For Ru4Ge3C (R3), the maximum zone-centre phonon frequency without LO shift depends on the strain along [0001] under uniaxial stress. Runs with PET-OMat-S in UPET 0.3.1 find the strain along [0001] under uniaxial stress that gives 538 cm⁻¹, within 2 cm⁻¹. Only the settings 0, +0.5, +1 and +1.5 % can be computed.

At 0 %, the first run gives 566 cm⁻¹. The value from the first run is too high. That run used an extreme setting, so only one direction is left. We take +0.5 % next. The result is 555 cm⁻¹.

From the last two runs, a straight line puts the target at about +1.27 %. At +1.5 %, the closest setting, the run gives 534 cm⁻¹. Since the target lies between the results at +0.5 % and +1.5 %, the next run is at +1 %. It gives 544 cm⁻¹. No setting meets the tolerance. The neighbouring settings +1 % and +1.5 % give results on either side of 538 cm⁻¹. Neither is close enough. The closest is +1.5 %, with 534 cm⁻¹. A straight line between the two results reaches 538 cm⁻¹ at about +1.30 %.